Among 9 films that contain antimony, I am looking for one with a surface energy of 0.50 J/m², within 0.03 J/m². I calculate the surface energy one candidate at a time with PBEsol in VASP 6.6.1. For each candidate, the mean nearest-neighbour distance from earlier calculations is listed below.

```
candidate	crystal structure	film	mean nearest-neighbour distance (Å)
Al2GaInSb4(11-20)	R3m	11.0 Å	2.672
OsSbS(001)	P2_1/c	5.8 Å	2.363
AlInSbP(11-20)	P3m1	6.4 Å	2.464
AlNi2AuSb2(11-20)	R3m	8.3 Å	2.487
CdSb(010)	Pbca	8.3 Å	2.782
AlInB2Sb4(010)	Cm	10.1 Å	2.378
In3SbAsP(010)	Imm2	10.9 Å	2.619
In5BiSb4(11-20)	R3m	4.6 Å	2.798
SrZn2Sb2(11-20)	P-3m1	9.0 Å	2.769
```

I used a trend from earlier results for films that contain antimony. Those with a larger mean nearest-neighbour distance mostly have a lower surface energy. Starting with Al2GaInSb4(11-20), I get 0.54 J/m² for the surface energy. The value is above the target. I therefore chose CdSb(010), with its larger mean nearest-neighbour distance of 2.782 Å, and got 0.39 J/m². The value is below the target. I therefore chose SrZn2Sb2(11-20), with its smaller mean nearest-neighbour distance of 2.769 Å, and got 0.50 J/m². With this result, I have found the crystal I was looking for, after three runs.